Si3Ge3N8 (P-6): lattice parameter a against share of Si replaced by Sn

Which share of Si replaced by Sn brings the lattice parameter a of Si3Ge3N8 (P-6) to 7.8849 Å? We accept results within 0.0300 Å. Each run is done with MACE at the MACE-MPA-0 level. Only the settings 0, 33.3, 66.7 and 100 % are available for runs.

At 33.3 %, the first calculation gives 8.1192 Å. This is too high. One run does not show which way to go, so we try 66.7 % next. It gives 8.2519 Å. We moved in the wrong direction. So we switch to the other side and try 0 %. The result is 7.8694 Å. That is within the tolerance of the target. The search ends here. For exactly 7.8849 Å, interpolation gives a setting of about 2.1 %.